We ask which of 13 films with (11-20) faces has a surface energy of 2.252 J/m², within 0.080 J/m². The surface energy is calculated with PET-OMat-S in UPET 0.3.1, one candidate at a time.

For each candidate, the table below lists the mean nearest-neighbour distance obtained in earlier calculations.

| candidate | crystal structure | film | mean nearest-neighbour distance (Å) |
|---|---|---|---|
| Zn5SeS4(11-20) | R3m | 7.7 Å | 2.3091 |
| CrPtTe2(11-20) | P-3m1 | 4.2 Å | 2.6764 |
| In2TeC(11-20) | R3m | 7.9 Å | 2.3469 |
| Na2MnN2(11-20) | P-3m1 | 7.4 Å | 2.0230 |
| Cd3SeS2(11-20) | P3m1 | 4.3 Å | 2.5082 |
| LiTaO3(11-20) | R-3 | 7.9 Å | 1.9176 |
| NbVC(11-20) | P3m1 | 6.1 Å | 2.0219 |
| Al4CoRu(11-20) | R-3m | 8.1 Å | 2.4259 |
| AlGaIn2P4(11-20) | P3m1 | 6.1 Å | 2.4240 |
| VGe2Sb(11-20) | R3m | 3.6 Å | 2.5494 |
| NbN(11-20) | NiAs type | 4.5 Å | 2.0548 |
| InBiSbAs(11-20) | R3m | 4.1 Å | 2.7870 |
| CrN(11-20) | P6_3/mmc | 5.3 Å | 1.9056 |

For films with (11-20) faces, earlier results indicate that the surface energy is mostly lower where the mean nearest-neighbour distance is larger. This relation helps in choosing which candidate to try.

Starting with Al4CoRu(11-20), we obtain a surface energy of 1.417 J/m². That falls short of the target, which points to a smaller mean nearest-neighbour distance. The next candidate is NbN(11-20) (2.0548 Å), and it yields 2.211 J/m². The search thus ends with this crystal, which matches the target of 2.252 J/m² within the tolerance. In total it took two runs.